What biaxial strain in the (001) plane puts the mean nearest-neighbour distance of Ba2TiSnO6 (P4/mmm) at 2.168 Å? Within 0.001 Å is good enough. We try settings one by one with rigid-ion Morse in LAMMPS. Runs are possible at -3, -2, -1 and 0 %. That's the full list.

The first run is at 0 %, and it gives 2.173 Å.

The last value was too high. We know stretching a crystal usually moves its atoms apart. That tells us the side to search. -1 % is next, and it gives 2.168 Å.

That is within the tolerance. We stop here.